The question was at which pressure the minimum direct gap of Y3CF5 (P-62m) came to 1.996 eV, within 0.010 eV. This was answered by HSE06@PBE calculations in GPAW 26.7.0. Structures used here came from an earlier relaxation with r2SCAN. We could run the calculations at 0, 2, 4 and 6 GPa, and at no other settings.

The first run, at 0 GPa, gave 2.269 eV. The first run had used a setting at one end of the range, and its result was too high. Only settings on one side were left, so 2 GPa came next. It gave 2.180 eV. The last two results, joined by a straight line, put the target near 6.1 GPa. The next run was at 6 GPa, the closest available, and gave 1.995 eV. This result was close enough to the target of 1.996 eV, within the tolerance, and the search was finished.